This entry determines the pressure at which AlP (zinc blende) attains a minimum direct gap of 3.267 eV, within a tolerance of 0.020 eV. The calculations use PBEsol and were run in Quantum ESPRESSO. It should be understood that results can be obtained solely at 0, 1.5, 3 and 6 GPa.

The search begins at 0 GPa, where the value obtained is 3.133 eV. The next run uses 1.5 GPa and gives 3.273 eV. It was chosen because the first run, at a setting at one end of the range, had given a value that was too low, which left only settings on one side. The result is thus close enough to the target, and the search is complete after two runs.